The aim is to find, among 12 films with (001) faces that contain oxygen, one whose work function comes to 6.926 eV, within 0.100 eV. I ran PBE in VASP for one candidate at a time.

Here are the candidates with their mean nearest-neighbour distance, as found in earlier calculations:

```
candidate     crystal structure                     film  mean nearest-neighbour distance (Å)
TaMoO4(001)              P2_1/c                    5.0 Å                               1.9235
LiNiO2(001)            I4_1/amd                    4.2 Å                               1.9522
NdO(001)              rock salt                    5.0 Å                               2.4206
Fe2NiO3(001)                  –  13 Å, Fe at the surface                               2.0841
Sr2CuO3(001)               Immm                   12.7 Å                               2.1580
CdO(001)              rock salt                    7.2 Å                               2.3832
MgNiO2(001)                   –   8 Å, Mg at the surface                               2.0927
MoO2(001)              P4_2/mnm                    8.0 Å                               1.9185
Sr2VO4(001)              I4/mmm                   19.1 Å                               2.1235
TiSi2O6(001)               C2/c                   10.1 Å                               1.6549
Sr2AgO4(001)             I4/mmm                   12.5 Å                               2.1897
LiO2(001)                  Pnnm                    3.9 Å                               1.5583
```

In my earlier results for films with (001) faces that contain oxygen, those with a larger mean nearest-neighbour distance mostly have a smaller work function. I used this to guide the choice, but only within films with (001) faces that contain oxygen. The search began with NdO(001), which gave a work function of 2.416 eV. That is too low, so I moved to a crystal with a smaller mean nearest-neighbour distance: TiSi2O6(001), at 1.6549 Å. It gave 6.928 eV. This crystal is the one I was looking for, so the search ends here.